**Tuning the density of TiSnPb2O6 (P4/mmm) by pressure**

I want the pressure at which the density of TiSnPb2O6 (P4/mmm) reaches 8.78 g/cm³, within 0.03 g/cm³. I calculate it with PBEsol in VASP 6.6.1. The available settings are 0, 4, 8 and 12 GPa, and nothing in between.

I start at 8 GPa. It gives 9.16 g/cm³. So far the result is too high. I know that pressure raises the density. That points to 0 GPa, and there I got 8.79 g/cm³. 0 GPa meets the target with 8.79 g/cm³. I needed two runs.